Among 11 crystals of space group P-31m, which one has a mean nearest-neighbour distance close to 1.973 Å? We accept anything within 0.030 Å. Each run is an r2SCAN+D3(BJ) calculation in the unnamed plane-wave code. One thing is known in advance: the mean atomic mass. This table gives it for each candidate.

```
candidate,mean atomic mass (u)
Li2SnF6,27.4
ScSiS3,33.8
GeBiTe3,132.9
ScSiSe3,62.0
ScSiTe3,91.2
Zn2Al7,35.5
GaGeTe3,105.0
YSiTe3,100.0
Ti6NO2,37.0
CaRu2O6,37.6
InGeTe3,114.0
```

For crystals of space group P-31m, a higher mean atomic mass mostly goes with a larger mean nearest-neighbour distance. That is what earlier results show. So it guides which candidate we pick. Take GeBiTe3 first. It gives 2.669 Å. That is too high. So we want a crystal whose mean atomic mass is lower. We take CaRu2O6, with a mean atomic mass of 37.6 u. It gives 1.976 Å. That result falls inside the tolerance. The search ends here with this crystal, after two runs.